### Screening crystals of space group C2 by transverse speed of sound

Goal: among 10 crystals of space group C2, find one with a transverse speed of sound of 1.569 km/s, within 0.090 km/s. Transverse speed of sound is calculated one candidate at a time with PET-OMat-S in UPET 0.3.1. Earlier calculations supply volume per atom for all candidates, listed below.

```
candidate,volume per atom (Å³)
V2MnCdO7,14.16
Ta3Nb3C2N4,11.85
GaIn3Hg2Se8,29.91
HfTiSi3Ge,15.72
Mg2Cd2Te3Se,33.50
Cu6TeSCl2,18.43
CaMgHN,13.37
Ta3Nb3C4N2,12.07
Al3Cu2Ag,14.67
Ni3Pd3C2,11.62
```

Among crystals of space group C2, earlier results link a larger volume per atom to a lower transverse speed of sound in most cases. The search uses this to pick the next candidate.

Run 1, HfTiSi3Ge: 3.611 km/s.

This is too high, so a crystal with a larger volume per atom comes next: GaIn3Hg2Se8, whose volume per atom is 29.91 Å³. It gives 1.571 km/s.

This crystal is the one the search was looking for.